Question: which of 11 crystals that contain aluminium has an elastic constant C33 of 301.99 GPa, within 20.00 GPa? We calculate the elastic constant C33 with MACE-MPA-0 in MACE 0.3.16, one candidate at a time. Here is the formation energy of each candidate, known from earlier calculations:

| candidate | formation energy (eV/atom) |
|---|---|
| Al4Ni5Cu (P4/mmm) | -0.5394 |
| HfTi4Al2N7 (R3m) | -1.5593 |
| GdAl3Ni (I4mm) | -0.5714 |
| AlAgS2 (I-42d) | -0.7704 |
| Al3Ni2Cu (P4mm) | -0.4195 |
| Al3PN2 (P3m1) | -0.9548 |
| YAl2BiO6 (P-3m1) | -2.7426 |
| NbAlN2 (R-3m) | -0.9912 |
| AlAgTe2 (R3m) | -0.2716 |
| Al2Ga6As7P (P3m1) | -0.3926 |
| AlGa3In4N8 (P3m1) | -0.2808 |

In earlier results for crystals that contain aluminium, formation energy and elastic constant C33 mostly move in opposite directions: a higher formation energy, a lower elastic constant C33. That tells us where to look.

We start with AlAgS2, which gives 65.80 GPa. The value falls short. A lower formation energy should help, so HfTi4Al2N7, at -1.5593 eV/atom. It gives 463.86 GPa. Linear estimate from the last two results: a formation energy of about -1.2385 eV/atom. The closest remaining candidate is NbAlN2 (-0.9912 eV/atom). Result: 565.37 GPa. The result for NbAlN2 moved away from the target, against the rule of thumb. So the formation energy is not all that counts. The search goes on. Since that is too high, we pick a crystal with a higher formation energy, namely Al3PN2 at -0.9548 eV/atom. It gives 302.59 GPa. That settles it. This crystal is the one looked for.